Search over biaxial strain in the (010) plane for a target strain normal to the plane in TiPtSi (Pnma)

The target is a strain normal to the plane of -1.15 % for TiPtSi (Pnma), with a tolerance of 0.20 %. We vary the biaxial strain in the (010) plane and compute each setting with PET-MAD-S 1.6 in UPET. Runs are possible only at -2, -1, +1 and +2 %, and the search therefore stays within this set.

Starting at -1 %, we find 0.98 %. The current value is too high. Since a crystal that is stretched in a plane usually gets thinner across it, the search moves to +1 %, which gives -1.02 %. That meets the tolerance, so no further run is needed.